Among 10 crystals that contain cobalt, a crystal with a maximum zone-centre phonon frequency without LO shift of 248.8 cm⁻¹, to within 10.0 cm⁻¹, was sought. Candidates were calculated one after another with PET-OMat-S, using UPET.

The table below gives the known mean atomic mass of each candidate.

\begin{tabular}{lrr}
\hline
candidate & structure & mean atomic mass (u) \\
\hline
InFe2Co4Si & R-3m & 61.29 \\
Fe2CoAg & Pmmm & 69.62 \\
TiAl2Co & R3m & 40.19 \\
Co3NiPd2O6 & C2/m & 45.36 \\
AlGaCo2 & P4/mmm & 53.64 \\
Co4NiRh & P3m1 & 66.22 \\
MnCoB & Pnma & 41.56 \\
TaCoRhIr & Pmmm & 133.75 \\
CoAgMo6 & Pm-3 & 92.81 \\
CoNiSi2 & P4/mmm & 43.45 \\
\hline
\end{tabular}

Earlier work on crystals that contain cobalt had shown a general tendency for a higher mean atomic mass to accompany a lower maximum zone-centre phonon frequency without LO shift, and the search followed this tendency. Co3NiPd2O6 was calculated first, and its maximum zone-centre phonon frequency without LO shift was found to be 690.7 cm⁻¹. The value lay above the target, so the search moved to a higher mean atomic mass. For TaCoRhIr, with 133.75 u, the calculation gave 217.3 cm⁻¹. Being too low, the result led to the choice of CoAgMo6, a crystal with a lower mean atomic mass of 92.81 u, which yielded 254.8 cm⁻¹. With this result the search was complete, as the crystal met the target.